Which share of Ge replaced by Si brings the volume per atom of Ge3Sn3N8 (Imm2) to 11.1 Å³, give or take 0.1 Å³? The calculations below, done with PBEsol in the unnamed code, settle it. Keep in mind that calculations could only be done for 0, 33.3, 66.7 and 100 %.

First try: 33.3 %, which gives 11.3 Å³. That is too high, and one run doesn't show which way to go, so the second run is at 100 %. It gives 10.7 Å³. Linearly, the last two runs point to about 56 %. I used 66.7 %, the nearest setting, and got 11.0 Å³. That is within tolerance of the target, so the search stops here.

For reference, this table lists every run from the steps above, in order.

| share replaced (%) | volume per atom (Å³) |
|---|---|
| 33.3 | 11.3 |
| 100 | 10.7 |
| 66.7 | 11.0 |